Search among crystals that contain cobalt for a given density of states near the Fermi level

Among 12 crystals that contain cobalt, we look for one with a density of states near the Fermi level of 0.49 states/eV per atom, to within 0.02 states/eV per atom. Candidates are calculated one after another with PBE in VASP 6.6.1. The table gives the mean nearest-neighbour distance of the candidates, taken from earlier calculations.

| candidate | structure | mean nearest-neighbour distance (Å) |
|---|---|---|
| AlCoRu | I4mm | 2.5251 |
| CoNi2PtB2 | Fmm2 | 2.1679 |
| Fe2CoNiB4 | Pm | 1.9605 |
| CoNiB2 | Pmc2_1 | 1.9502 |
| Al3Co2Rh | P-3m1 | 2.4808 |
| YCoCu | Imma | 2.6986 |
| CoNiPd2O4 | C2/m | 1.9406 |
| CoAg2Sb | Heusler | 2.8627 |
| CoCuHg2 | P4/mmm | 2.7704 |
| CoAg3 | R-3m | 2.7640 |
| CoAgSnSb | Pmn2_1 | 2.6518 |
| Fe2Co2Ni | C2/m | 2.4687 |

In earlier results for crystals that contain cobalt, the mean nearest-neighbour distance and the density of states near the Fermi level mostly rise together: a larger mean nearest-neighbour distance, a higher density of states near the Fermi level. This trend guides the search among the candidates.

We start with CoAg2Sb. The result is 1.50 states/eV per atom.

The last result is too high, so the next candidate has a smaller mean nearest-neighbour distance: CoNiPd2O4, with 1.9406 Å. It gives 0.45 states/eV per atom.

Linear estimate: mean nearest-neighbour distance about 1.9757 Å. Nearest remaining candidate: Fe2CoNiB4, 1.9605 Å. Result: 0.49 states/eV per atom.

The tolerance is met, and the search ends with this crystal.